Screening crystals that contain tantalum by bulk modulus

The target is a bulk modulus of 274.49 GPa, within 6.00 GPa, and the candidates are 10 crystals that contain tantalum. Calculations with SevenNet-0 in SevenNet are run for one of them at a time.

Before choosing, we list the volume per atom of each candidate, which earlier calculations have already provided.

```
candidate   structure  volume per atom (Å³)
TiTaCo9W         P4mm                11.788
Ta4NbC5          R-3m                11.303
LiTaSe2      P6_3/mmc                18.481
HfTa2CN2         P3m1                11.306
TaNb5C3N3       P-62m                11.198
ScTa2GaO8        Imm2                11.709
TaNbAsP          Imm2                16.997
TaSiC2         P6_3mc                12.234
ZrTa2NiSi4         Pm                15.812
HfTiTaNbB8       Pmmm                 9.241
```

Earlier results for crystals that contain tantalum show that those with a larger volume per atom mostly have a lower bulk modulus, and this guides the choice. The search begins with ZrTa2NiSi4, whose bulk modulus turns out to be 145.46 GPa. That is too low, so we turn to a crystal with a smaller volume per atom: TaNb5C3N3, whose volume per atom is 11.198 Å³. It gives 272.73 GPa. The search is complete after two runs, since this crystal meets the requirement.